At which shear strain between [110] and [001] does the minimum direct gap of AlP (zinc blende) reach 3.544 eV, within 0.020 eV? r2SCAN calculations in the unnamed code answer this. Runs are possible at 0, +1.5, +3 and +4.5 %, and at no other setting.

The first run, at 0 %, gives 3.908 eV. The run at the extreme setting returns a value above the target. This leaves settings on one side only, and the next candidate there is +3 %. It yields 3.705 eV. A linear estimate puts the target at about +5.4 %. The closest available setting is +4.5 %, which yields 3.556 eV. That is close enough to the target 3.544 eV, and the search ends. It takes three runs in total.

The following table collects the runs in the sequence in which they are carried out.

```
strain (%)  minimum direct gap (eV)
0                             3.908
3                             3.705
4.5                           3.556
```